Screening films that contain arsenic for a target ionisation energy

There are 11 films that contain arsenic. We need one with an ionisation energy of 5.05 eV within 0.01 eV. Each candidate is run separately with PBE in GPAW 26.7.0. From earlier calculations, the mean nearest-neighbour distance of every candidate is known. It is listed below.

```
candidate,crystal structure,film,mean nearest-neighbour distance (Å)
AlGa3InAs5(010),Cm,8.3 Å,2.49
AlInSbAs(11-20),R3m,8.7 Å,2.60
CuAgAs2S2(100),Pmn2_1,5.8 Å,2.27
Al2SbAs(11-20),R3m,12.7 Å,2.53
Al2Ga3As5(11-20),R3m,6.1 Å,2.48
Al3Ga3Bi2SbAs3(010),Cm,12.8 Å,2.55
BAs(110),zinc blende,15.3 Å,2.06
AlGa2As3(100),Imm2,6.1 Å,2.48
Ga2SbAs(11-20),P3m1,4.2 Å,2.49
AlGa3SbAs3(11-20),P3m1,8.3 Å,2.49
Al2In3As4P(010),Cm,4.2 Å,2.46
```

Earlier results on films that contain arsenic are used here. In that group, the ionisation energy is mostly lower where the mean nearest-neighbour distance is larger. Run 1 is Al2Ga3As5(11-20). The ionisation energy comes out at 5.16 eV. Too high, so we look for a larger mean nearest-neighbour distance. Al2SbAs(11-20) has 2.53 Å. It gives 4.96 eV. Too low, so we look for a smaller mean nearest-neighbour distance. AlGa3InAs5(010) has 2.49 Å. It gives 5.05 eV. The target was 5.05 eV. This crystal meets it, so the search stops.